We seek the biaxial strain in its plane at which InS (single layer) has a band gap of 1.78 eV (tolerance 0.03 eV). The band gap is calculated with PBEsol, using FLEUR. Only -1.5, -0.75, 0, +0.75 and +1.5 % may be used as settings for the runs.

Starting at 0 %, the calculation gives 1.90 eV. Since the result exceeds the target and one run gives no direction, we next try +1.5 % and obtain 1.64 eV. A straight line through the last two runs reaches the target at about +0.69 %. The nearest available setting is +0.75 %, which gives 1.77 eV. The result agrees with the target of 1.78 eV within the tolerance, so no further runs are needed.